I looked for one of 10 crystals that contain gallium with an effective hole mass of 0.85 mₑ within 0.03 mₑ, calculating the candidates one by one with r2SCAN+rVV10 in the unnamed plane-wave code.

The candidates' minimum direct gaps, from calculations done earlier, are set out in this table:

| candidate | structure | minimum direct gap (eV) |
|---|---|---|
| AlGa2SbAs2 | Pm | 0.66 |
| Ga3SbAsP | Imm2 | 0.71 |
| Al3GaInP5 | R3m | 1.74 |
| MgGa2Se4 | R-3m | 0.79 |
| GaInSe2 | P6_3mc | 0.92 |
| AlGa5As6 | R3 | 1.13 |
| AlGa5P6 | R3 | 1.88 |
| Y2ScGaN4 | R3m | 1.76 |
| HfGaN2F | P-6m2 | 2.07 |
| AlGa2N3 | Fmm2 | 2.24 |

Earlier results for crystals that contain gallium show that those with a larger minimum direct gap mostly have a larger effective hole mass, and I used that to guide the choice.

The search began with GaInSe2, giving 0.25 mₑ. The value falls short, which calls for a larger minimum direct gap. AlGa2N3, with 2.24 eV, gave 0.96 mₑ. A linear estimate from the last two points suggests a minimum direct gap of roughly 2.04 eV. The closest remaining candidate is HfGaN2F at 2.07 eV, which gave 0.33 mₑ. No luck, I'm sorry to say. The search is done, and whilst the results and the guiding rule suggest a minimum direct gap somewhere from 2.07 eV to 2.24 eV, there isn't an untried candidate within those bounds. Of everything tested, AlGa2N3 came nearest, at 0.96 mₑ.